Selecting a crystal by electron affinity from a set of films with (11-20) faces that contain tellurium

In this exercise we search among 12 films with (11-20) faces that contain tellurium for one whose electron affinity is 2.6 eV within 0.1 eV. Each candidate is calculated in turn with HSE06@PBE in GPAW. The crystal structures used here had been relaxed beforehand with another method, PBE.

The band gap of every candidate is already known from earlier calculations, and the values are collected in the following table.

| candidate | crystal structure | film | band gap (eV) |
|---|---|---|---|
| SnPbTeSe(11-20) | R3m | 8.9 Å | 1.255 |
| NaBiTe2(11-20) | R-3m | 9.0 Å | 1.753 |
| SnPbTeS(11-20) | R3m | 8.8 Å | 1.423 |
| BeCdHgTe3(11-20) | P3m1 | 6.7 Å | 1.975 |
| GeSnTeSe(11-20) | R3m | 6.4 Å | 0.942 |
| SrPbTe2(11-20) | R-3m | 9.4 Å | 2.140 |
| HgCdTe2(11-20) | – | 7 Å, Te at the surface | 1.609 |
| Ge2SnTe2Se(11-20) | P3m1 | 4.2 Å | 1.248 |
| Ge2SnTeSe2(11-20) | P3m1 | 4.2 Å | 1.542 |
| ZnTe(11-20) | wurtzite | 4.3 Å | 3.478 |
| Zn2TeSe(11-20) | R3m | 8.4 Å | 2.469 |
| GeSnTeS(11-20) | R3m | 4.2 Å | 1.655 |

For films with (11-20) faces that contain tellurium, earlier results indicate that band gap and electron affinity mostly run against each other. A larger band gap tends to mean a smaller value of electron affinity, and we let this steer the search.

1. We start with SnPbTeSe(11-20), for which the calculation gives 3.6 eV.
2. The value lies above the target, so the next candidate should have a larger band gap. We take Zn2TeSe(11-20), with 2.469 eV, and obtain 3.5 eV.
3. Since the result is too high, we choose ZnTe(11-20), whose band gap of 3.478 eV is larger. The calculation gives 2.7 eV.

We have therefore found the crystal we were looking for, after three runs in total.